The question here is which of the 9 crystals that contain arsenic comes to an elastic constant C13 of 90.3 GPa, to within 1.0 GPa. Calculations are done one candidate at a time, with PET-OMat-S in UPET. The table below lists the volume per atom of each candidate, taken from earlier calculations.

| candidate | structure | volume per atom (Å³) |
|---|---|---|
| NiAgAsBr | R3m | 20.159 |
| Ga2In2AsN3 | R3m | 16.648 |
| Hg4As2S | P4/mmm | 25.614 |
| KSnAsCl2 | P-6m2 | 33.652 |
| Ga3In4As7 | R3m | 27.183 |
| In8SbAs2P5 | R3m | 28.396 |
| CrNiAs2 | P-3m1 | 15.045 |
| Ga7Sb2As2P3 | R3m | 24.182 |
| Al4BSb2As3 | R3m | 24.253 |

Earlier work on crystals that contain arsenic suggests that their volumes per atom and elastic constants C13 mostly move in opposite directions, a larger volume per atom going with a lower elastic constant C13. That guided the selection here. The search begins with Hg4As2S, whose elastic constant C13 comes out at 27.2 GPa. Too low. Moving to a smaller volume per atom, the search takes Ga2In2AsN3, at 16.648 Å³, which returns 24.6 GPa. The result for Ga2In2AsN3 moved away from the target, against the rule of thumb, so volume per atom does not decide the matter on its own. The search continues. As the result falls short of the target, the next candidate has a smaller volume per atom. CrNiAs2 (15.045 Å³) yields 89.9 GPa. The search ends with this crystal, whose result is within the tolerance.